# Screening crystals that contain arsenic by Young's modulus

Which of these 11 crystals that contain arsenic has a Young's modulus of 37.33 GPa, within 5.00 GPa? I calculate the Young's modulus one candidate at a time, with PET-OMat-S in UPET.

Earlier calculations give the volume per atom of each candidate:

```json
[
  {"candidate": "Al4As3P (Pmm2)", "volume per atom (Å³)": 22.84},
  {"candidate": "AlGa4SbAs4 (Imm2)", "volume per atom (Å³)": 24.94},
  {"candidate": "Al2Ga2AsP3 (Pmm2)", "volume per atom (Å³)": 21.53},
  {"candidate": "Al2SbAs (P4/mmm)", "volume per atom (Å³)": 21.36},
  {"candidate": "In2CdSnAs4 (I-42m)", "volume per atom (Å³)": 29.64},
  {"candidate": "Al8SbAs2P5 (R3m)", "volume per atom (Å³)": 22.52},
  {"candidate": "Hf4As4C (I4/mmm)", "volume per atom (Å³)": 25.88},
  {"candidate": "B12AsP (R3m)", "volume per atom (Å³)": 9.04},
  {"candidate": "Al2Ga2InAs5 (R3m)", "volume per atom (Å³)": 24.83},
  {"candidate": "CrFeOs2Sb6As2 (Cm)", "volume per atom (Å³)": 20.39},
  {"candidate": "ZnSnAs2 (P3m1)", "volume per atom (Å³)": 26.42}
]
```

Among crystals that contain arsenic, a larger volume per atom has mostly gone with a lower Young's modulus in earlier results. This guides my choice.

Al8SbAs2P5 comes first. It gives 102.04 GPa. That is above the target. Next is Hf4As4C, with a larger volume per atom of 25.88 Å³. Result: 40.72 GPa. That matches 37.33 GPa, so the search ends here.